### Finding the biaxial strain in the (100) plane that gives Ti4NiP (P4/mcc) a chosen in-plane stress

For Ti4NiP (P4/mcc), I searched for the biaxial strain in the (100) plane that gives an in-plane stress of -3.09 GPa within 0.30 GPa, using calculations with PET-OMat-S in UPET. I could only run the calculations at -1.5, -0.75, +0.75 and +1.5 %.

I started at +0.75 % and got 1.40 GPa. The value so far was too high. Since more stretching needs more tensile stress, I moved to -0.75 %, which gave -1.51 GPa. I drew a straight line through my last two results, which crosses the target near -1.56 %. The nearest setting available was -1.5 %, giving -3.15 GPa. Because this result is within the tolerance of the target, I did not need any further runs.

The table below lists all of my runs in the order I made them.

| strain (%) | in-plane stress (GPa) |
|---|---|
| 0.75 | 1.40 |
| -0.75 | -1.51 |
| -1.5 | -3.15 |